# Mean nearest-neighbour distance of NaI (rock salt) as a function of pressure

The target is a mean nearest-neighbour distance of 3.1030 Å for NaI (rock salt), within 0.0050 Å. The setting to vary is the pressure. Each run uses PET-OMAD-S in UPET. The available settings are 0, 0.5, 1, 1.5 and 2 GPa, and no others.

Start at 0 GPa. The result is 3.2043 Å. At this point the value is too high. The next setting follows from a known fact: pressure usually brings the atoms closer together. So we take 0.5 GPa. This gives 3.1727 Å. A straight line through the last two runs reaches the target at about 1.60 GPa. The nearest available setting is 1.5 GPa. It gives 3.1218 Å. A linear estimate from the last two runs gives about 1.87 GPa. The closest setting we can use is 2 GPa. The result is 3.1004 Å. This is within the tolerance of the target value. We stop here after four runs.